Using FLEUR with PW91, we calculate the band gap of 10 crystals that contain lanthanum, one at a time, looking for a value of 1.8 eV within 0.1 eV. The geometries come from an earlier relaxation with PBEsol.

For every candidate, the mean atomic mass is already known and is given in the following table.

| candidate | structure | mean atomic mass (u) |
|---|---|---|
| LaS | rock salt | 85 |
| LaAgO3 | cubic perovskite | 59 |
| LaY2ScO6 | P3m1 | 46 |
| La2PtSnO6 | R-3 | 69 |
| LaScAl2O6 | Fm-3m | 33 |
| La2ScAlO6 | R-3 | 45 |
| La2Ge | P6_3/mmc | 117 |
| LaGaInNi | Cmmm | 96 |
| NaLaTi2O6 | I-42m | 35 |
| LaCuSeO | P4/nmm | 74 |

Earlier results for crystals that contain lanthanum show that those with a higher mean atomic mass mostly have a smaller band gap, and we use this to guide the choice.

We start with La2Ge. Its band gap is calculated to be 0.0 eV.

Too low. A lower mean atomic mass should help, so LaGaInNi is next, with a mean atomic mass of 96 u. It gives 0.0 eV.

The value lies below the target, and the next choice is therefore LaAgO3, with a lower mean atomic mass of 59 u. Its result is 0.0 eV.

Since the value is too low, we try LaScAl2O6, whose mean atomic mass is lower at 33 u. The result is 1.8 eV.

That is within the tolerance, so the search ends here after four runs.